We look for the biaxial strain in the (001) plane at which Si2GeN4 (Pm) has a density of 3.624 g/cm³ (to within 0.009 g/cm³), using GFN1-xTB in tblite. Runs can be performed at -2, -1, 0, +1 and +2 %, but not at any intermediate setting.

We start at -1 %, which gives 3.754 g/cm³.

The value we have is too high, and stretching a crystal usually lowers its density. This places the next run at 0 %, which returns 3.711 g/cm³.

The last two runs suggest, on a straight line, a setting of about +2.0 %. We use +2 % and get 3.627 g/cm³.

This matches the target of 3.624 g/cm³ within the tolerance, so the search ends.

The runs are gathered in the table that follows, in the order they were performed.

| strain (%) | density (g/cm³) |
|---|---|
| -1 | 3.754 |
| 0 | 3.711 |
| 2 | 3.627 |